# Identifying a crystal with a given band gap among crystals that contain zinc

To determine which of 11 crystals that contain zinc has a band gap of 3.0 eV (tolerance 0.1 eV), successive B3PW91 calculations were performed in VASP, one candidate at a time. The geometries were taken from earlier relaxations performed with r2SCAN.

For each candidate the mean atomic mass is already available, and the values are listed below.

```json
[
  {"candidate": "Cu2ZnSnS4 (I-42m)", "mean atomic mass (u)": 54.93},
  {"candidate": "ZnGaNO (Pmc2_1)", "mean atomic mass (u)": 41.28},
  {"candidate": "Zn2Cd2TeS3 (R3m)", "mean atomic mass (u)": 72.42},
  {"candidate": "Cu2ZnSnSe4 (I-42m)", "mean atomic mass (u)": 78.38},
  {"candidate": "Zn6SeS5 (P3m1)", "mean atomic mass (u)": 52.63},
  {"candidate": "Cu2ZnSnS4 (I-4)", "mean atomic mass (u)": 54.93},
  {"candidate": "ZnS (P6_3mc)", "mean atomic mass (u)": 48.72},
  {"candidate": "ZnAlNO (Pmc2_1)", "mean atomic mass (u)": 30.59},
  {"candidate": "Ta2ZnO6 (P4_2/mnm)", "mean atomic mass (u)": 58.14},
  {"candidate": "ZnInNO (Pmc2_1)", "mean atomic mass (u)": 52.55},
  {"candidate": "Cu2ZnSnSe4 (I-4)", "mean atomic mass (u)": 78.38}
]
```

Among crystals that contain zinc, earlier results show that a higher mean atomic mass generally goes with a smaller band gap. This trend guided the choice of candidates.

The initial candidate was Cu2ZnSnS4 (I-42m), whose band gap came out at 1.5 eV. Since the value was too low, ZnGaNO was calculated next, its mean atomic mass of 41.28 u being lower. The result was 2.9 eV. This crystal thus satisfies the target of 3.0 eV and concludes the search.